Finding the strain along [0001] under uniaxial stress at which the mean nearest-neighbour distance of ZnCdSeS (P3m1) is 2.433 Å, within 0.001 Å, took several PBEsol calculations in VASP 6.6.1, which I describe below. Bear in mind that the calculations can be set up at -2.4, -1.6, -0.8 and 0 % and at no other settings.

The first run, at 0 %, gave 2.441 Å.

The value so far was too high, and since stretching a crystal usually moves its atoms apart, the next setting had to lie on the side that corrects this. I chose −0.8 %, which gave 2.438 Å.

A straight line through the last two runs reaches the target at about −2.13 %, and the nearest setting available is −2.4 %, which gave 2.433 Å.

Since this lies within the tolerance, the search was complete after three runs.